## Tuning the volume per atom of SiGeO4 (Cmmm) through the strain along [001] under uniaxial stress

The question addressed by these PET-OMat-S calculations in UPET 0.3.1 is at which strain along [001] under uniaxial stress the volume per atom of SiGeO4 (Cmmm) equals 8.84 Å³, within a tolerance of 0.01 Å³. Only the settings -2, -1, 0, +1 and +2 % were available for the runs.

The search begins at 0 %, with a result of 8.87 Å³. At this point the result is too high. It is known that stretching a crystal usually gives it more volume. This points the search toward -1 %, where the value is 8.84 Å³. This meets the target of 8.84 Å³ within the tolerance, so the search stops after two runs.